This search covers 11 crystals that contain aluminium. The target band gap is 0.406 eV, with a tolerance of 0.060 eV. One candidate at a time is calculated with PBE, using Quantum ESPRESSO 7.5.

The mean nearest-neighbour distance of every candidate is known from earlier calculations. It is shown below.

```
candidate          mean nearest-neighbour distance (Å)
Al2NiCu (R3m)                                     2.50
AlP (wurtzite)                                    2.38
Sc2Al2GaN5 (C2/m)                                 2.08
AlCd3 (P4/mmm)                                    3.07
Al2Cu3Ag3 (R-3m)                                  2.57
AlIn4Sb2As3 (R3m)                                 2.66
Al4SbAs2P (Pmm2)                                  2.46
AlGa2P2N (P3m1)                                   2.17
LuAlGa2Se6 (R3)                                   2.56
Al2GaInP4 (Cm)                                    2.40
Al2Co2Pt (I4/mmm)                                 2.52
```

Within crystals that contain aluminium, crystals with a larger mean nearest-neighbour distance mostly show a smaller band gap. This comes from earlier results. It guides which candidate we try. First, Al2NiCu is calculated. Its band gap is 0.000 eV. The result is too low. The search moves to a smaller mean nearest-neighbour distance. The next candidate is AlP, at 2.38 Å. It yields 1.956 eV. A straight line through the last two results puts the target at a mean nearest-neighbour distance of about 2.48 Å. Among the remaining candidates, Al4SbAs2P comes nearest, at 2.46 Å. It gives 0.779 eV. This search did not find a suitable crystal. For the target of 0.406 eV, the wanted mean nearest-neighbour distance should lie between 2.46 Å and 2.50 Å. This range follows from the results so far and from the rule used in the search. No candidate still to be tried falls in it. The closest result in three runs was 0.779 eV, found for Al4SbAs2P.